# Searching among crystals that contain yttrium for a target formation energy

Which of these 9 crystals that contain yttrium has a formation energy of -1.8557 eV/atom, within 0.0600 eV/atom? We calculate the formation energy with PBE in Quantum ESPRESSO, one candidate at a time.

The table below lists the mean nearest-neighbour distance of each candidate, taken from earlier calculations.

| candidate | structure | mean nearest-neighbour distance (Å) |
|---|---|---|
| YSc4N5 | I4/m | 2.230 |
| YAl8Cu4 | I4/mmm | 2.636 |
| Y10Si3Ge3 | P-62m | 2.954 |
| YInN2 | P4/nmm | 2.304 |
| Y2InN3 | Immm | 2.410 |
| Y2SbTe2S | P-3m1 | 2.975 |
| CsYTi2O6 | P4/mmm | 2.118 |
| Y2TeS2 | I4_1md | 2.689 |
| YTl3 | Cu3Au type | 3.372 |

For crystals that contain yttrium, earlier results give a useful rule: the mean nearest-neighbour distance and the formation energy mostly rise together, so a larger mean nearest-neighbour distance points to a higher formation energy. We let this guide the search.

We begin with YInN2, which gives -0.7193 eV/atom. To bring the result down, we pick a crystal with a smaller mean nearest-neighbour distance, namely CsYTi2O6 at 2.118 Å. The calculation gives -2.8388 eV/atom. The linear estimate gives a mean nearest-neighbour distance of about 2.204 Å. The nearest candidate left is YSc4N5, whose mean nearest-neighbour distance is 2.230 Å, and its result is -1.8447 eV/atom. This result agrees with -1.8557 eV/atom within the tolerance, and the search ends with this crystal after three runs.